Tuning the Fermi velocity of AlWN2 (P3m1) by biaxial strain in the (0001) plane

We search for the biaxial strain in the (0001) plane that brings the Fermi velocity of AlWN2 (P3m1) to 2.31 ×10⁵ m/s. The tolerance is 0.01 ×10⁵ m/s. All runs use PBE in GPAW 26.7.0. We can run at -1.5, 0, +1.5 and +3 %. No other settings are possible.

First run: at 0 %, the value is 2.36 ×10⁵ m/s.

The value is too high. With one point the direction is unclear. At +1.5 %, the second run gives 2.31 ×10⁵ m/s. This falls within the tolerance of the target value, 2.31 ×10⁵ m/s. The search ends after two runs.